### The share of In replaced by Al that gives InN (zinc blende) a chosen maximum zone-centre vibration frequency

The target is a maximum zone-centre vibration frequency of 695.87 cm⁻¹ for InN (zinc blende), with a tolerance of 8.00 cm⁻¹. The setting varied is the share of In replaced by Al. Each run uses PET-OMat-S in UPET. Runs were possible only at the settings 0, 25, 50, 75 and 100 %.

The first run, at 0 %, gives 540.28 cm⁻¹. Since the first setting lies at one end of the range, a result that is too low leaves only one side open. The search moves to 25 %. This run gives 618.99 cm⁻¹. A linear estimate from the last two points puts the target near 49 %. We run at 50 %, the closest setting available. The result is 637.14 cm⁻¹.

The result moved toward the target but fell short. We continue to 75 %. This gives 672.95 cm⁻¹. A straight line through the last two runs reaches the target at about 91 %. The nearest available setting is 100 %. It gives 693.21 cm⁻¹. The result is within the tolerance. No further runs are needed.